# Search for a prescribed electron affinity among sheets that contain zinc

Using the unnamed code with PBE, we screen 8 sheets that contain zinc one by one for an electron affinity of 4.2 eV within 0.1 eV.

Earlier calculations give the mean nearest-neighbour distance of each candidate:

\begin{tabular}{lr}
\hline
candidate & mean nearest-neighbour distance (Å) \\
\hline
MnZnCl4 & 2.5049 \\
ZnSn2O3 & 2.1359 \\
ZnCl2 & 2.4887 \\
MgMnZn2Cl8 & 2.5021 \\
MgZnCl4 & 2.4995 \\
ZnAu2SiS4 & 2.2358 \\
ZnPb2O3 & 2.1812 \\
ZnGe2O3 & 2.0531 \\
\hline
\end{tabular}

Earlier results show that sheets that contain zinc with a larger mean nearest-neighbour distance mostly have a larger electron affinity. The selection follows this trend.

ZnCl2 is tried first, with an electron affinity of 3.4 eV.

This is too low, so a crystal with a larger mean nearest-neighbour distance follows: MnZnCl4 (2.5049 Å), giving 4.5 eV.

To lower the result, the next candidate has a smaller mean nearest-neighbour distance: MgZnCl4 at 2.4995 Å, yielding 3.5 eV.

Too low. A larger mean nearest-neighbour distance is needed, so MgMnZn2Cl8 (mean nearest-neighbour distance 2.5021 Å) is calculated, giving 4.2 eV.

The search stops here: this is the crystal sought.